The task: find one of 10 crystals that contain tellurium whose band gap is 1.215 eV, within 0.030 eV. We calculate candidates one by one with HSE06@PBE in GPAW 26.7.0. Before these calculations we relax all structures with r2SCAN.

The table gives the known mean atomic mass of each candidate.

```
candidate,mean atomic mass (u)
Ba2GeTeSe2S (Pm),94.98
Zn6Te4SeS (P3),84.48
In2Ag2TeS3 (C2),83.64
TaAu3Te2S2 (Cmm2),136.40
MgZnCd2Te4 (Cm),103.11
Zn7HgTe8 (Pm),104.94
BaLiLaTeO6 (F-43m),50.68
Ga2HgTe4 (I-4),121.49
In2CdTe4 (I-4),121.78
Zn2BeTeS2 (Imm2),55.25
```

We draw on earlier results for crystals that contain tellurium. In these, a higher mean atomic mass mostly means a smaller band gap. That steers the choice.

The first candidate is Zn2BeTeS2. Its band gap comes out as 2.225 eV. This is too high. So we pick a crystal with a higher mean atomic mass: In2Ag2TeS3, with 83.64 u. It gives 1.232 eV. This is the crystal we are looking for, so the search ends.